### Workflow record: mean nearest-neighbour distance of InSb (zinc blende) controlled by share of In replaced by Al

At which share of In replaced by Al would the mean nearest-neighbour distance of InSb (zinc blende) come to 2.715 Å, within 0.009 Å? This was determined by MACE-MPA-0 calculations in MACE. Calculations could be carried out only at 0, 25, 50, 75 and 100 %.

Starting at 0 %, the calculated value was 2.863 Å. A value that was too high came from the first run, which had used the setting at the end of the range. The search therefore continued with 25 % on the only side left, and this run gave 2.757 Å. Continuing in the same direction, the next run was made at 50 %. The result was 2.739 Å. A linear estimate from the last two runs put the target at about 83 %, so the next run was made at the nearest available setting, 75 %. It gave 2.715 Å. This met the tolerance, and no further runs were needed. In total, four runs were made.